Finding the biaxial strain in the (001) plane that gives Ge3SnTe3Se (Cm) a chosen band gap

In this search, the setting that changes is the biaxial strain in the (001) plane, and the goal is a band gap of 0.329 eV for Ge3SnTe3Se (Cm), within 0.020 eV. All runs use LDA in VASP. These calculations start from structures that had already been relaxed, using PBE rather than the method applied here. Only the following settings can be computed: -2, 0, +1 and +2 %.

The first run, at 0 %, gives 0.243 eV. The value is below the target, but from one run we cannot yet tell which way the setting should change. A second run at +2 % gives 0.402 eV. Drawing a straight line through the two most recent results points to about +1.1 %. We take the closest setting, +1 %, and get 0.323 eV. This result is within the tolerance, which brings the search to an end.

Taken together, the runs described above look like this, listed in the order they were performed.

| strain (%) | band gap (eV) |
|---|---|
| 0 | 0.243 |
| 2 | 0.402 |
| 1 | 0.323 |